## Volume per atom of GaIn4Sb4P (Cm) as a function of biaxial strain in the (010) plane

For GaIn4Sb4P (Cm), which biaxial strain in the (010) plane gives a volume per atom of 31.39 Å³? Within 0.09 Å³ is close enough. Calculations with r2SCAN in VASP will tell. Bear in mind that the runs are limited to -2, -1, 0, +1 and +2 %.

We start at +2 %. The result is 32.73 Å³.

The result so far is too high. Physics gives a guide here: stretching a crystal usually gives it more volume. Following it, we choose 0 % and obtain 31.84 Å³.

On a straight line through the last two results, the target lies at about -1.0 %. At -1 %, the nearest available setting, we get 31.42 Å³.

The target is met, so the search finishes.